Matching a shear modulus within crystals of space group P4/mmm that contain nitrogen

Target: a shear modulus of 120.1 GPa ± 5.0 GPa, among 9 crystals of space group P4/mmm that contain nitrogen. Each shear modulus is calculated individually with PET-MAD-S 1.6 in UPET 0.3.1.

The table lists the formation energy of each candidate, taken from earlier calculations.

| candidate | formation energy (eV/atom) |
|---|---|
| Zr2CN | -1.571 |
| YAlN2 | -1.242 |
| ZrVCN | -0.995 |
| Li5GaTeN2 | -0.576 |
| HfWCN | -0.741 |
| Ga5InN6 | -0.113 |
| Sc2CN | -1.251 |
| HfTiN2 | -1.930 |
| RbN3 | -0.215 |

Earlier results for crystals of space group P4/mmm that contain nitrogen show that those with a higher formation energy mostly have a lower shear modulus. This guides the choice of the next candidate. We start with HfTiN2. Its shear modulus comes out as 140.1 GPa. That is too high, so a crystal with a higher formation energy comes next: Sc2CN, with a formation energy of -1.251 eV/atom. It gives 120.7 GPa. This crystal meets the target of 120.1 GPa within tolerance, so the search stops.